**Screening films with (10-10) faces for a target electron affinity**

Which of 13 films with (10-10) faces has an electron affinity of 3.945 eV, within 0.070 eV? To find out, we calculate the electron affinity of one candidate after another with HSE06 in VASP. These calculations start from structures that had previously been relaxed with PBE. The table below gives the band gap of the candidates, as obtained in earlier calculations.

```
candidate       crystal structure                   film  band gap (eV)
Sc2InN3(10-10)              P-3m1                 11.3 Å            0.9
AlN(10-10)               wurtzite                 10.8 Å            3.8
HgS(10-10)               wurtzite                 14.7 Å            1.0
PbSnS2(10-10)                R-3m                  7.3 Å            1.3
CuI(10-10)               wurtzite                 14.9 Å            2.8
CdZnS2(10-10)              P6_3mc                  6.9 Å            2.5
CdPbTe2(10-10)               R-3m                  7.8 Å            1.4
LiI(10-10)               wurtzite                 11.9 Å            5.4
ZnO(10-10)               wurtzite                 11.4 Å            2.4
Mg2TeS(10-10)                   –  7 Å, S at the surface            2.2
PbS(10-10)                 P6_3mc                  3.6 Å            1.4
HfSiO4(10-10)              P6_3mc                  5.1 Å            6.1
Sc2GaN3(10-10)              P-3m1                 10.9 Å            2.0
```

Among films with (10-10) faces, a larger band gap has mostly gone together with a smaller electron affinity in earlier results. The search uses this as a guide. We start with HfSiO4(10-10), which gives 2.705 eV. That is below the target, so we choose AlN(10-10), whose band gap of 3.8 eV is smaller. It gives 2.654 eV. The result for AlN(10-10) moved away from the target, against the rule of thumb. The band gap is evidently not all that counts, and the search continues. To bring the value up, we go to a smaller band gap. The candidate PbSnS2(10-10), at 1.3 eV, gives 4.070 eV. That is above the target, so we choose CdPbTe2(10-10), whose band gap of 1.4 eV is larger. It gives 3.935 eV. This crystal is the one sought, and the search ends with four runs in total.